We want to find the share of Ca replaced by Pb at which CaS (rock salt) has a mean nearest-neighbour distance of 2.949 Å, within 0.007 Å. To find it, we use calculations with PET-OMAD-S, carried out in UPET. Calculations are available only at the following settings: 0, 25, 50, 75 and 100 %.

The first run, at 50 %, gives 2.894 Å.

The result is too low, but one run says nothing about the direction. A second run at 75 % gives 2.925 Å.

If we draw a straight line through the last two results, it meets the target near 94 %. We run at 100 %, the closest setting available, and obtain 2.952 Å.

This lies close enough to the target, and we stop here.